Our task is to find, among 16 crystals that contain gallium, a crystal with a formation energy of -2.00 eV/atom, within 0.10 eV/atom. Each candidate is calculated in turn with PBEsol, using CP2K.

Earlier calculations provide the mean nearest-neighbour distance for each of the candidates, and we collect these values in the table that follows.

| candidate | structure | mean nearest-neighbour distance (Å) |
|---|---|---|
| Ga4BSb3As2 | R3m | 2.4341 |
| GaN | WC type | 2.1677 |
| GaBiN2 | P4/mmm | 2.3954 |
| Al2GaIn3Sb6 | P3m1 | 2.7348 |
| LiGaS2 | I-42d | 2.3193 |
| LuGaO3 | C2/m | 1.9998 |
| GaN | zinc blende | 1.9578 |
| ScGaO3 | R32 | 1.9983 |
| Zr3GaMo3Sn | R3 | 2.6461 |
| GaIn2As3 | P3m1 | 2.5610 |
| GaInN2 | P-4m2 | 2.0257 |
| Al2Ga2Sb3P | Amm2 | 2.5415 |
| Al5GaN6 | P3m1 | 1.9045 |
| LiGaO2 | Pna2_1 | 1.8882 |
| GaIn2N3 | P3m1 | 2.0593 |
| AlGaSe3 | R-3 | 2.5271 |

Since earlier results for crystals that contain gallium mostly pair a larger mean nearest-neighbour distance with a higher formation energy, we can use the mean nearest-neighbour distance to steer the search among these candidates. Beginning with GaIn2N3, we find a formation energy of -0.12 eV/atom. Since the result is too high, LiGaO2 comes next. Its mean nearest-neighbour distance of 1.8882 Å is smaller. The calculation gives -2.06 eV/atom. This crystal thus meets the target of -2.00 eV/atom within the tolerance, and the search is complete after two runs.